One candidate at a time, the maximum zone-centre phonon frequency without LO shift of 13 crystals of two elements is calculated with SevenNet-l3i5 in SevenNet until one comes to 144 cm⁻¹, within 20 cm⁻¹.

The following table gives the known mean atomic mass of every candidate.

<table>
<tr><th>candidate</th><th>structure</th><th>mean atomic mass (u)</th></tr>
<tr><td>IrPb</td><td>P6/mmm</td><td>199.71</td></tr>
<tr><td>ZrO2</td><td>fluorite</td><td>41.07</td></tr>
<tr><td>Mo6C5</td><td>C2/m</td><td>57.80</td></tr>
<tr><td>AlAg</td><td>P-3m1</td><td>67.43</td></tr>
<tr><td>In2O</td><td>Pn-3m</td><td>81.88</td></tr>
<tr><td>V3Mo</td><td>P4/mmm</td><td>62.19</td></tr>
<tr><td>TiV</td><td>Cmmm</td><td>49.40</td></tr>
<tr><td>ZnO</td><td>wurtzite</td><td>40.69</td></tr>
<tr><td>Sc2O3</td><td>P-3m1</td><td>27.58</td></tr>
<tr><td>NiPd</td><td>Pmmn</td><td>82.56</td></tr>
<tr><td>Al3Mo2</td><td>Fmmm</td><td>54.57</td></tr>
<tr><td>ZnAg3</td><td>Cu3Au type</td><td>97.25</td></tr>
<tr><td>TiMo6</td><td>Fmmm</td><td>89.08</td></tr>
</table>

Trend from earlier results, limited to crystals of two elements: higher mean atomic mass, mostly lower maximum zone-centre phonon frequency without LO shift. Candidates are picked accordingly.

The first candidate is NiPd, with a calculated maximum zone-centre phonon frequency without LO shift of 257 cm⁻¹.

The result exceeds the target. Next is a crystal with a higher mean atomic mass, ZnAg3 (97.25 u), which gives 151 cm⁻¹.

This is the crystal that was looked for, after two runs.